Target: shear modulus of 162 GPa ± 7 GPa among 10 crystals of space group P-3m1. Candidates are calculated one by one with PET-OMat-S in UPET 0.3.1. Each candidate's mean nearest-neighbour distance is already known from earlier calculations, as listed below.

| candidate | mean nearest-neighbour distance (Å) |
|---|---|
| Zr5TaSi2C4 | 2.3794 |
| Zn2SnTe2Se | 2.8759 |
| ScTiN2 | 2.1758 |
| CrMo3N4 | 2.1306 |
| CrGeTe2 | 2.9135 |
| Sc5RuN6 | 2.2254 |
| Lu2YCd3 | 3.1736 |
| Ta2VC3 | 2.1757 |
| BaSn2 | 3.1801 |
| In2CuAuSn4 | 2.8261 |

In earlier results for crystals of space group P-3m1, mean nearest-neighbour distance and shear modulus mostly move in opposite directions: a larger mean nearest-neighbour distance goes with a lower shear modulus. The next candidate is chosen on that basis. Run 1, Zr5TaSi2C4: 107 GPa. To bring the value up, CrMo3N4 is chosen for its smaller mean nearest-neighbour distance (2.1306 Å). Result: 192 GPa. Drawing a straight line through the last two results gives about 2.2184 Å for the mean nearest-neighbour distance. Of those left, Sc5RuN6 (2.2254 Å) is nearest: 112 GPa. Linear estimate: target near mean nearest-neighbour distance 2.1662 Å. Ta2VC3, at 2.1757 Å, is closest among those left and gives 188 GPa. Too high, so a crystal with a larger mean nearest-neighbour distance is next: ScTiN2 (mean nearest-neighbour distance 2.1758 Å). It gives 164 GPa. This crystal meets the target within the tolerance. The search stops here.